At which shear strain between [11-20] and [0001] does the mean nearest-neighbour distance of Co4Si3Ge (R3) come to 2.369 Å, within 0.001 Å? Calculations with GFN1-xTB in tblite 0.8.0 are used to answer this. Only the following settings can be computed: 0, +1.12, +2.25 and +3.38 %.

A first run at 0 % yields 2.380 Å. The first run used the setting at one end of the range. Its value was too high. Only settings on one side are left, so +2.25 % is next. It gives 2.373 Å. A straight line through the last two runs reaches the target at about +3.5 %. The nearest available setting is +3.38 %, which gives 2.368 Å. This run is within the tolerance. No further settings are tried.

All runs are summarised below in order of execution.

| strain (%) | mean nearest-neighbour distance (Å) |
|---|---|
| 0 | 2.380 |
| 2.25 | 2.373 |
| 3.38 | 2.368 |